Calculations with r2SCAN in the unnamed plane-wave code are carried out at several settings of biaxial strain in the (100) plane in order to determine where the density of CuSbS2 (Pnma) reaches 4.841 g/cm³, within 0.020 g/cm³. Calculations are available only at the following settings: -2.4, -1.2, 0, +1.2 and +2.4 %.

Starting at 0 %, the value obtained is 4.933 g/cm³. With the value too high, the relation that stretching a crystal usually lowers its density determines the side on which to continue. The run at +2.4 % returns 4.744 g/cm³. A linear estimate based on the last two results places the target near +1.2 %. The run is made at the closest available setting, +1.2 %, and yields 4.839 g/cm³. This value agrees with the target of 4.841 g/cm³ within the tolerance, so no further run is required.